The aim is to find the biaxial strain in the (001) plane at which the minimum direct gap of LaLuAl2O6 (I-42m) reaches 3.718 eV, within 0.010 eV. This is determined by calculations with AM05 in SIESTA 5.4.2. All calculations were performed on structures that had been relaxed beforehand with PBE. Runs can be carried out at -1.5, -0.75, 0, +0.75 and +1.5 % only.

A first calculation is carried out at 0 %. It gives 3.799 eV. The value exceeds the target, but one run alone does not indicate the direction of change. A second calculation at +1.5 % gives 3.938 eV. A linear estimate based on the last two results places the target near -0.87 %. The run is made at the closest available setting, -0.75 %, and yields 3.724 eV. The deviation from 3.718 eV is within the tolerance. The search is therefore complete after three runs.